The aim is to find the strain along [001] under uniaxial stress at which the refractive index of KLaTi2O6 (Amm2) equals 2.45 to within 0.01. I use PBE calculations carried out with VASP 6.6.1. Only the settings -2, -1, 0, +1 and +2 % could be computed, so the answer has to be chosen from among them.

The initial run at 0 % gives a value of 2.47. The value lies above the target. With only one point I cannot tell the direction, so I try -1 % next and obtain 2.49. Following a straight line through the last two runs, the target should lie near +1.0 %. The nearest available setting, +1 %, gives 2.45. The result agrees with 2.45 within the tolerance, which concluded the search. In total I made three runs.

The runs are summarized below in the order in which they were made.

| strain (%) | long-wavelength refractive index |
|---|---|
| 0 | 2.47 |
| -1 | 2.49 |
| 1 | 2.45 |